**Matching a desired band gap within crystals of space group P4/nmm**

A band gap of 3.1 eV, within 0.1 eV, was sought among 10 crystals of space group P4/nmm by calculating one candidate at a time with PW91 in SIESTA. The candidates are listed below together with their known mean atomic mass.

```
candidate  mean atomic mass (u)
TiAg                      77.87
LaOF                      57.97
NbPO5                     29.12
PdSiGe                    69.05
LiZr                      49.08
PdIrGe                   123.76
KMgP                      31.46
KMgBi                     90.79
KMgSb                     61.72
KMgAs                     46.11
```

Earlier results for crystals of space group P4/nmm show that those with a higher mean atomic mass mostly have a smaller band gap. This relation was used to guide the choice of candidates.

First, PdSiGe was calculated, yielding a band gap of 0.0 eV. As the value fell short of the target, NbPO5, whose mean atomic mass is lower at 29.12 u, was calculated next and gave 3.1 eV. The search was accordingly concluded, this crystal being the one that was looked for.